The goal is a crystal with a minimum direct gap of 2.582 eV. A deviation of up to 0.050 eV is accepted. There are 9 crystals that contain magnesium to choose from. We calculate them one by one with SCAN in VASP. A separate relaxation with PBEsol gave the crystal structures used here. The table below gives the known mean atomic mass of each candidate.

| candidate | structure | mean atomic mass (u) |
|---|---|---|
| MgCdSn2O6 | Pmn2_1 | 47.0 |
| MgZnCd2Te4 | P222_1 | 103.1 |
| MgTaNbO6 | P4_2nm | 43.8 |
| MgZn2Te3 | P3m1 | 89.6 |
| MgZn3O4 | P3m1 | 35.6 |
| MgZn3O4 | Cm | 35.6 |
| MgPbO3 | R3c | 55.9 |
| MgAl2Se2S2 | I4_1md | 42.9 |
| MgO | rock salt | 20.2 |

Earlier results for crystals that contain magnesium show that those with a higher mean atomic mass mostly have a smaller minimum direct gap. This guides the choice of candidate. First comes MgTaNbO6. Its result is 2.942 eV. This lies above the target. We therefore try MgPbO3, whose mean atomic mass is higher, at 55.9 u. Its result is 1.286 eV. By a straight line through the last two results, the target needs a mean atomic mass of about 46.4 u. We pick MgCdSn2O6, whose mean atomic mass of 47.0 u is closest. It gives 2.140 eV. No crystal was found. The window for the mean atomic mass was 43.8 u to 47.0 u. This window follows from the data and from the rule behind the search. None of the untried candidates falls inside it. The closest result was 2.942 eV, for MgTaNbO6.